I wanted to find the strain along [100] under uniaxial stress at which Zn3Pt3Sn2 (Pmm2) had a mean nearest-neighbour distance of 2.635 Å, to within 0.001 Å, and ran PBEsol calculations in VASP to find it. The set of settings open to calculation was -2.4, -1.6, -0.8 and 0 %, and nothing else.

Starting at 0 %, I got 2.641 Å. The result so far was too high, and stretching a crystal usually moves its atoms apart. That pointed to -1.6 % as the next setting, which gave 2.635 Å. That was within the tolerance of the target, so the search stopped there.